# A target mean nearest-neighbour distance among crystals that contain antimony

Using r2SCAN in VASP, we calculate the mean nearest-neighbour distance of 11 crystals that contain antimony one at a time until one reaches 2.578 Å, within 0.009 Å.

Each candidate's mean atomic mass is known already. These values are listed below.

| candidate | mean atomic mass (u) |
|---|---|
| Al2B3Sb5 (R3m) | 69.52 |
| Al3InSb2P2 (Pmm2) | 62.65 |
| GaSb2AsP2 (Imm2) | 75.02 |
| Ga2In2Sb3P (Amm2) | 95.67 |
| GaIn3Sb3N (Amm2) | 99.18 |
| GaInSb2 (R-3m) | 107.02 |
| RhIrSb2Se2 (P2_1) | 116.10 |
| MgVSbO6 (Cm) | 32.56 |
| GaIn4Sb4N (Cm) | 103.00 |
| Nb2SbC (P6_3/mmc) | 79.90 |
| Al2In5Sb2As5 (R3m) | 89.01 |

For crystals that contain antimony, earlier results indicate that the mean atomic mass and the mean nearest-neighbour distance mostly rise together, with a higher mean atomic mass going with a larger mean nearest-neighbour distance. We let this guide the search.

1. The first candidate is GaIn3Sb3N, whose mean nearest-neighbour distance comes out at 2.418 Å.
2. Since the result is below the target, we turn to a crystal with a higher mean atomic mass, namely RhIrSb2Se2 (116.10 u). It gives 2.576 Å.

This crystal satisfies the target of 2.578 Å, which ends the search.